Which of 12 silver-doped crystals that contain sulfur has a change in volume per atom of -2.45 %, within 0.20 %? To answer this, the change in volume per atom is computed for each candidate in turn, with PBEsol in the unnamed code.

The candidates and their distances to the site's neighbours, taken from earlier calculations, are as follows.

| candidate | crystal structure | defect | mean distance to neighbours (Å) |
|---|---|---|---|
| MgHgS2 | Cm | Ag-doped, cell of 32 atoms | 2.473 |
| Co2CuS4 | spinel | Ag-doped, cell of 28 atoms | 2.361 |
| Zn2GaCuS4 | I-42m | Ag-doped, cell of 32 atoms | 2.440 |
| Pb2SeS | P4/mmm | Ag-doped, cell of 32 atoms | 2.910 |
| Cd2SnSeS2 | I4mm | Ag-doped, cell of 30 atoms | 2.752 |
| CdCu2GeS4 | Pmn2_1 | Ag-doped, cell of 32 atoms | 2.485 |
| BaYCuS3 | Cmcm | Ag-doped, cell of 36 atoms | 2.495 |
| InCdSbS | R3m | Ag-doped, cell of 28 atoms | 2.630 |
| ZnCuS2 | P3m1 | Ag-doped, +2% biaxial strain in the (0001) plane, cell of 36 atoms | 2.454 |
| Mg2InCuS4 | I-42m | Ag-doped, cell of 32 atoms | 2.490 |
| FeCu2SnS4 | Fmm2 | Ag-doped, cell of 32 atoms | 2.457 |
| Zn3CdSO3 | Pm | Ag-doped, +1.5% biaxial strain in the (001) plane, cell of 32 atoms | 2.330 |

Previous results for silver-doped crystals that contain sulfur show distance to the site's neighbours and change in volume per atom varying in opposite directions in most cases, those with a larger distance to the site's neighbours having a smaller change in volume per atom. This was used to direct the search.

Ag-doped ZnCuS2 is calculated first and gives 0.78 %.

This result is too high, so a crystal with a larger distance to the site's neighbours is taken next: Ag-doped Cd2SnSeS2, with 2.752 Å. It gives -2.44 %.

Its value lies within the tolerance, and it is thus the crystal sought.